### Finding the pressure that gives V3Ga (Pm-3n) a set lattice parameter a

Task: find the pressure at which the lattice parameter a of V3Ga (Pm-3n) reaches 4.69 Å within 0.01 Å, using PBEsol calculations in VASP. Runs are possible only at 0, 4, 8 and 16 GPa.

Start at 0 GPa, which gives 4.72 Å.
Pressure usually shortens the lattice parameters. With the value too high, the search moves to 8 GPa, which gives 4.66 Å.
Drawing a straight line through the last two results gives roughly 4.0 GPa. The closest setting, 4 GPa, yields 4.69 Å.
This matches 4.69 Å within the tolerance. The search ends after three runs.